One at a time, 15 films that contain antimony are calculated with r2SCAN in the unnamed plane-wave code until one has a band gap of 2.43 eV, within 0.10 eV.

The mean nearest-neighbour distance of the candidates, taken from earlier calculations, is listed below.

```
candidate             crystal structure    film  mean nearest-neighbour distance (Å)
LaSbO4(010)                        Pbcn  12.9 Å                                 2.03
Ga5Sb3As2(100)                     Imm2   4.2 Å                                 2.49
Al2Ga3InSb6(10-10)                 P31m   6.6 Å                                 2.65
AlIn4Sb3As2(11-20)                  R3m   9.0 Å                                 2.66
Hf2AlPt2Sb(110)                   I-42d   6.6 Å                                 2.60
Al3In3Sb2AsP3(10-10)               P31m  12.6 Å                                 2.48
Cu3SbTe4(100)                     I-42m   9.0 Å                                 2.56
InB3Sb2P2(11-20)                    R3m   7.4 Å                                 2.11
Zr6ZnSb2(10-10)                   P-62m   6.6 Å                                 2.82
SrCu2Sb2(110)                    P4/nmm   4.5 Å                                 2.67
InBiSbAs(11-20)                     R3m   6.2 Å                                 2.81
MgSb2O6(100)                   P4_2/mnm   4.7 Å                                 1.93
LiSbO3(11-20)                       R-3   5.2 Å                                 1.94
Pt2Bi3Sb(0001)                      R-3  11.9 Å                                 2.75
CuSbS2(100)                        Pnma  12.0 Å                                 2.34
```

For films that contain antimony, earlier results link a larger mean nearest-neighbour distance to lower values of band gap in most cases, which guides the choice of candidate.

1. The first result, for CuSbS2(100), is 0.31 eV.
2. That is too low, so a crystal with a smaller mean nearest-neighbour distance comes next: MgSb2O6(100), with 1.93 Å. It gives 2.39 eV.

This crystal is the one looked for, found after two runs.